This entry records a search among 15 films with (100) faces that contain silicon for a work function of 5.001 eV, within 0.060 eV. I run r2SCAN in the unnamed code for one candidate at a time. The mean nearest-neighbour distance of each candidate is known from earlier calculations:

| candidate | crystal structure | film | mean nearest-neighbour distance (Å) |
|---|---|---|---|
| Ni3SiGe2(100) | – | 8 Å, Si at the surface | 2.30 |
| W2MoSi4Ge2(100) | Fmm2 | 4.6 Å | 2.55 |
| NiRu2Si6(100) | Immm | 7.7 Å | 2.32 |
| W2MoSi6(100) | C2/m | 11.7 Å | 2.54 |
| PdSi(100) | Pnma | 5.5 Å | 2.40 |
| Co2NiSi6(100) | I4/mmm | 7.5 Å | 2.29 |
| ZrTi2Ta3Si6(100) | – | 10 Å, Zr at the surface | 2.58 |
| Y2AlSi2(100) | Immm | 10.2 Å | 2.67 |
| ThPd2Si2(100) | I4/mmm | 10.4 Å | 2.56 |
| TaW2Si6(100) | C2/m | 15.8 Å | 2.58 |
| AlIr3Si2(100) | – | 8 Å, Al at the surface | 2.41 |
| La2Co2SiAs(100) | – | 8 Å, As at the surface | 2.45 |
| WMoSi4(100) | Cmmm | 9.0 Å | 2.52 |
| Hf2TaSi2(100) | P4/mbm | 16.9 Å | 2.57 |
| ThRhSi3(100) | I4mm | 8.5 Å | 2.50 |

For films with (100) faces that contain silicon, earlier results suggest that the work function is mostly smaller when the mean nearest-neighbour distance is larger. I pick the next candidate with this in mind.

My first calculation is for AlIr3Si2(100). The result is 4.568 eV. To bring the value up I go to a smaller mean nearest-neighbour distance: NiRu2Si6(100) at 2.32 Å gives 4.949 eV. That matches the target of 5.001 eV, so the search ends here after two runs.